At which biaxial strain in the (001) plane does the minimum direct gap of HfNiSn (half-Heusler) reach 1.79 eV, within 0.01 eV? Calculations with G0W0@PBE in VASP 6.6.1 answer this. The structures used here had first been relaxed with PBEsol. Calculations are available only at the following settings: 0, +1.2, +2.4 and +3.6 %.

At 0 %, the result is 1.86 eV.

Starting at an extreme setting gave a value above the target. The remaining candidates therefore all lie on one side, and +1.2 % is tried next. The result is 1.79 eV. The search is complete, since the result now meets the target of 1.79 eV within the tolerance. It used two runs.